### Finding the biaxial strain in the (0001) plane that gives BeF2 (P3_121) a desired minimum direct gap

For BeF2 (P3_121), the biaxial strain in the (0001) plane is sought at which its minimum direct gap comes to 8.347 eV, within 0.006 eV, by means of LDA calculations performed with Quantum ESPRESSO 7.5. The calculations start from crystal structures that had already been relaxed with PBEsol. Calculations are available only at -0.75, 0, +0.75 and +1.5 %, so the answer can be given only in terms of these settings.

Starting at 0 %, the first run returns 8.309 eV. The value lies below the target, but one run alone cannot show which way to go, and a second run at +1.5 % therefore follows. It gives 8.238 eV. Drawing a straight line through the two most recent runs places the target at roughly −0.80 %, so the next run is made at the nearest available setting, −0.75 %, and gives 8.348 eV. The result is thus within the tolerance, which concludes the search after three runs.